Calculations with MACE-MPA-0, run in MACE 0.3.16, are used to find the biaxial strain in the (001) plane that brings the volume per atom of GaInP2 (P-4m2) to 23.92 Å³, allowing 0.05 Å³ either way. The calculations can only be run at a fixed set of settings, however: -2, -1, 0, +1 and +2 %.

We begin at 0 %, which yields 23.77 Å³. So far the value is too low. Since stretching a crystal usually gives it more volume, the next setting to try is +2 %, which gives 24.23 Å³. If the last two results are joined by a straight line, the target lies at about +0.7 %. The nearest setting available, +1 %, gives 24.00 Å³. The target of 23.92 Å³ falls in the gap between two neighbouring settings, 0 % and +1 %, and neither result is within the tolerance. The search therefore stops with +1 % as the closest, at 24.00 Å³. Drawing a straight line between the two results suggests the target would be met at about +0.7 %.